Among 11 crystals that contain tin, a crystal is sought whose effective hole mass equals 0.596 mₑ, within 0.050 mₑ. Each candidate is calculated in turn with PBEsol in SIESTA. Before these calculations, all structures had been relaxed using r2SCAN.

Values of the band gap, taken from earlier calculations, are shown for every candidate in the table.

| candidate | structure | band gap (eV) |
|---|---|---|
| SiGe2SnO8 | Pmmm | 1.402 |
| Si3SnO8 | Cmmm | 3.248 |
| HfSnO3 | cubic perovskite | 1.692 |
| Si4SnC5 | P3m1 | 0.643 |
| Zn2GeSnO6 | R3 | 1.856 |
| Sr2Zr3SnO9 | P4/mmm | 2.721 |
| CdSn2O3 | C2/m | 1.052 |
| Si4Ge5Sn | I-4 | 0.582 |
| BaAl2SnO6 | R32 | 0.342 |
| Mg2GeSnP4 | I-4 | 1.540 |
| Si3Ge2SnN8 | Pm | 2.567 |

For crystals that contain tin, earlier results indicate that the effective hole mass is mostly larger where the band gap is larger. This trend guides the choice.

As a starting point, Zn2GeSnO6 is calculated, giving an effective hole mass of 2.362 mₑ. Too high a result leads to Si4Ge5Sn, a candidate with a smaller band gap (0.582 eV). The calculation gives 0.123 mₑ. A straight line through the last two results places the target at a band gap of about 0.851 eV. Of the remaining candidates, CdSn2O3 comes closest (1.052 eV), and it gives 1.302 mₑ. According to a linear estimate from the last two results, the target corresponds to a band gap of about 0.771 eV. The nearest remaining candidate is Si4SnC5, at 0.643 eV, which yields 0.608 mₑ. Since its value falls within the tolerance, this crystal is the one sought.